## Finding the biaxial strain in the (0001) plane at which ZnCdTe2 (P3m1) reaches a target volume per atom

We sought the biaxial strain in the (0001) plane at which the volume per atom of ZnCdTe2 (P3m1) reaches 32.317 Å³, within 0.070 Å³, using r2SCAN calculations in VASP 6.6.1. Within this study, runs can be made at -1, 0, +1 and +2 % and at no other setting.

A first calculation at 0 % results in 31.831 Å³.

At this stage the result was too low. It is known that stretching a crystal usually gives it more volume, so +1 % was chosen next, giving 32.279 Å³. This lies within the tolerance, and the search for 32.317 Å³ ended after two runs.